This entry records a search for the pressure at which NaYAg5Ir5 (Cmm2) attains a density of 13.18 g/cm³ to within 0.05 g/cm³, using PBEsol in the unnamed plane-wave code. Calculations for this entry are available only at 0, 3, 6, 9 and 12 GPa.

A first calculation at 0 GPa returns 12.19 g/cm³.

The value so far is too low, and since pressure raises the density, the next setting to try is 3 GPa, which gives 12.47 g/cm³.

A linear estimate from the last two results puts the target near 10.6 GPa, so the next run is at 12 GPa, the closest setting available, and gives 13.16 g/cm³.

The result lies within the allowed deviation from the target, so the search ends after three runs.